### The volume per atom of GeC (R-3m) as a function of biaxial strain in the (0001) plane

We ask at which biaxial strain in the (0001) plane the volume per atom of GeC (R-3m) reaches 12.642 Å³, within 0.050 Å³, and answer with MACE-MPA-0 calculations in MACE. Runs are available at -2.4, -1.2, 0, +1.2 and +2.4 % and at no other setting.

A first calculation at 0 % gives 12.860 Å³. It is known that stretching a crystal usually gives it more volume. As the present result is too high, the search continues with -2.4 % and finds 12.396 Å³. The last two runs define a straight line that hits the target at about -1.1 %. We calculate at the nearest available setting, -1.2 %, which gives 12.622 Å³. The result lies within the tolerance, which ends the search after three runs.